A crystal with a given net spin moment per atom among crystals that contain erbium

Target: a net spin moment per atom of 1.314 μB, within 0.030 μB. Candidates: 12 crystals that contain erbium. Each is calculated with PBE in VASP, one at a time. For each candidate, the volume per atom from earlier calculations is shown in the table.

```
candidate,structure,volume per atom (Å³)
ErVO4,I-4m2,13.6
ErFeNiSi2,I-4m2,14.8
ErBi,rock salt,32.6
ErNiRuSi2,I-4m2,15.8
ErS,NiAs type,22.3
ErS,P6_3/mmc,27.0
ErPtBi,half-Heusler,26.0
ErZn5,P6/mmm,17.5
ErS,zinc blende,30.1
ErNbO4,I-4m2,14.9
ErAuSn,half-Heusler,25.9
ErTaO4,I-4m2,14.9
```

In earlier results for crystals that contain erbium, volume per atom and net spin moment per atom mostly rise together. We pick candidates with this in mind.

First candidate: ErS (P6_3/mmc). Result: 1.107 μB.

The value is below the target, so we pick a larger volume per atom. ErS (zinc blende) has 30.1 Å³ and gives 1.188 μB.

Too low. Next is ErBi, whose volume per atom is larger at 32.6 Å³. The result is 1.317 μB.

With 1.317 μB, ErBi meets the target of 1.314 μB. This took three runs.